Calculations with MACE-MPA-0 in MACE are used to find the biaxial strain in the (001) plane at which the density of NaCdSb (Pnma) is 5.179 g/cm³, within 0.006 g/cm³. The set of settings at which runs are possible is limited to -0.8, 0, +0.8 and +1.6 %.

The initial run is made at +0.8 % and yields 5.140 g/cm³.

The current value is too low. It is known that stretching a crystal usually lowers its density. The search therefore moves to -0.8 %, which yields 5.227 g/cm³.

A linear estimate from the last two runs gives about +0.08 %. Since 0 % is the nearest available setting, it is used next, yielding 5.182 g/cm³.

This value meets the target of 5.179 g/cm³ within the tolerance, and no further run is needed.